## Which strain along [110] under uniaxial stress gives Ba2SnO4 (I4/mmm) the right minimum direct gap

The question here is at which strain along [110] under uniaxial stress the minimum direct gap of Ba2SnO4 (I4/mmm) reaches 3.008 eV, within 0.004 eV. We'll answer it with PBEsol calculations in Elk 10.4.9. The atomic positions and cells were relaxed with r2SCAN first. The runs are limited to -1, 0, +1 and +2 %, with nothing in between.

The first run, at 0 %, gives 3.095 eV. That's too high, and from one run we can't tell which way to go, so we try -1 %. It gives 3.100 eV. The last step went the wrong way, so we try +1 %, on the other side. It gives 3.055 eV. Good direction, so we keep going to +2 %, which gives 3.011 eV. That lands inside the tolerance around the target of 3.008 eV, so we stop.